# The strain along [001] under uniaxial stress needed for a chosen density in Ba2TiSnO6 (P4/mmm)

The question is at which strain along [001] under uniaxial stress the density of Ba2TiSnO6 (P4/mmm) reaches 6.59 g/cm³, within 0.01 g/cm³. We answer it with PET-MAD-S 1.6 calculations in UPET. The settings we can actually compute are -1.2, 0, +1.2 and +2.4 %, and no others.

The first calculation is at 0 %, and it gives 6.63 g/cm³.
The value so far is too high. Since stretching a crystal usually lowers its density, the next setting to try is +1.2 %, and it gives 6.59 g/cm³.
That is inside the tolerance. No further runs are needed.